Target: a density of states near the Fermi level of 0.329 states/eV per atom for Cu3AsS4 (P-43m), within 0.004 states/eV per atom. The setting to vary is the biaxial strain in the (111) plane. All runs use PBEsol in GPAW 26.7.0. The geometries were not relaxed in these runs. They had been relaxed with r2SCAN before. Only -2, -1, 0, +1 and +2 % can be used. Other settings are not available for runs.

A first calculation at 0 % gives 0.343 states/eV per atom. The value is above the target. One run does not show which way to go. So a second run is made at +2 %, giving 0.399 states/eV per atom. Wrong direction. The next run goes to the other side, at -2 %. It gives 0.315 states/eV per atom. A linear estimate from the last two runs points to about -1.3 %. The closest setting that can be used is -1 %. The result there is 0.327 states/eV per atom. The result meets the target of 0.329 states/eV per atom within the tolerance. The search stops after four runs.